Our task is to find the biaxial strain in the (001) plane at which ZrHfSi2O8 (I-4m2) has an in-plane stress of -6.507 GPa, within 1.000 GPa. Calculations with optB88-vdW, run in CP2K 2026.2, will answer it. The choice is restricted to -3, -1.5, +1.5 and +3 %, since these are the only settings at which a run can be made.

We begin at -3 % and obtain -13.394 GPa. So far the value is too low. Physics gives a clear hint here: more stretching needs more tensile stress. Following that hint, we move to -1.5 % and obtain -6.287 GPa. That is close enough to the target of -6.507 GPa, so we stop. For exactly -6.507 GPa, interpolation between the runs suggests a setting of about -1.55 %.